**Finding the biaxial strain in the (0001) plane that gives In2SeS (P-6m2) the wanted volume per atom**

This page tracks a search: what biaxial strain in the (0001) plane brings the volume per atom of In2SeS (P-6m2) to 28.61 Å³, to within 0.05 Å³? The calculations use PBE+D3(BJ) in VASP 6.6.1. We pick the answer from 0, +1, +2 and +3 %, because those are the only settings we can run.

The first run, at 0 %, gives 27.91 Å³. With the value too low, we turn to +2 %, because stretching a crystal usually gives it more volume. This run gives 28.63 Å³.

That is within the tolerance, so no further runs are needed. To hit 28.61 Å³ exactly, interpolation between the runs points to about +1.94 %.